Using PBE in GPAW 26.7.0, we look for the thickness of a film with (001) faces that gives FeB (Cmcm) a net spin moment per atom of 0.678 μB, within 0.005 μB. Before these calculations were made, the structures were relaxed with PBEsol, a different method. For this question the available settings are 4.4, 5.9, 7.4 and 8.9 Å, and the answer must be drawn from among them.

At 8.9 Å, the starting point, the result is 0.667 μB.

The first run used a setting at one end of the available range, and its value came out too low. Only the settings on one side of it therefore remain, and the next is 5.9 Å, which gives 0.731 μB.

The results at 5.9 Å and 8.9 Å now bracket the target. A run at 7.4 Å, between them, gives 0.679 μB.

The target of 0.678 μB is thus met within the tolerance, and the search ends.